A volume per atom of 22.224 Å³, within 0.900 Å³, was sought among 9 crystals of three elements by calculating one candidate at a time with MACE-MPA-0 in MACE. Known values of mean atomic mass for the candidates are given in the table.

| candidate | structure | mean atomic mass (u) |
|---|---|---|
| ZrFe2C | Heusler | 54 |
| LiNbO2 | P6_3/mmc | 33 |
| RbLiTe2 | P6_3/mmc | 87 |
| Si2N2O | Cmc2_1 | 20 |
| In3Sb2N | I-4m2 | 100 |
| HfVP2 | Imm2 | 73 |
| Al2CoCu | Pmn2_1 | 44 |
| Al2CoNi | Heusler | 43 |
| Cd3Te2S | I-4m2 | 104 |

The selection was guided by earlier results for crystals of three elements, in which a higher mean atomic mass is mostly accompanied by a larger volume per atom.

1. First, RbLiTe2 was calculated, yielding a volume per atom of 39.274 Å³.
2. Too high a result led to the choice of a crystal with a lower mean atomic mass, namely LiNbO2 (33 u), which yielded 10.154 Å³.
3. A straight line through the last two results places the target at a mean atomic mass of about 55 u. Of the remaining candidates, ZrFe2C comes nearest (54 u), and it gave 11.346 Å³.
4. Too low a result led to the choice of a crystal with a higher mean atomic mass, namely HfVP2 (73 u), which yielded 15.595 Å³.

A mean atomic mass between 73 u and 87 u was indicated for the wanted crystal by the results obtained so far and by the rule that guided the search. No remaining candidate has a mean atomic mass within that range, and the search was concluded with no crystal found after four runs. The closest value among the crystals examined was 15.595 Å³, for HfVP2.